## Search for a target density of states near the Fermi level among films that contain chromium

The search covers 9 films that contain chromium, with the goal of a density of states near the Fermi level of 0.278 states/eV per atom to within 0.010 states/eV per atom. Candidates are calculated one by one with r2SCAN as implemented in VASP.

The following table summarizes the mean nearest-neighbour distance of the candidates, as obtained in earlier calculations.

```
candidate      crystal structure    film  mean nearest-neighbour distance (Å)
HfTiCrN3(010)               Imm2   8.6 Å                                2.089
Nb2CrCN2(010)               Imm2   6.5 Å                                2.095
CrMoSi2(001)                P2_1  14.1 Å                                2.380
Sr2CrO4(001)              I4/mmm   6.3 Å                                2.120
CrO2(100)               P4_2/mnm   6.6 Å                                1.838
Cr2In(110)                I4/mmm   8.5 Å                                2.335
CrP2(100)                   C2/m  10.6 Å                                2.303
Nb2Cr2CN(110)               P4mm   4.3 Å                                2.055
CrB4(010)                   Pnnm  10.9 Å                                1.766
```

Earlier results for films that contain chromium show that those with a larger mean nearest-neighbour distance mostly have a higher density of states near the Fermi level. This guides the choice of candidates.

The search begins with CrMoSi2(001), and the calculation gives 0.766 states/eV per atom.

This is too high, so the next candidate should have a smaller mean nearest-neighbour distance: CrO2(100), with 1.838 Å. It gives 0.384 states/eV per atom.

The result lies above the target, so the search turns to CrB4(010), whose mean nearest-neighbour distance of 1.766 Å is smaller. Its calculated value is 0.281 states/eV per atom.

That result is within the tolerance, so this is the crystal that was sought.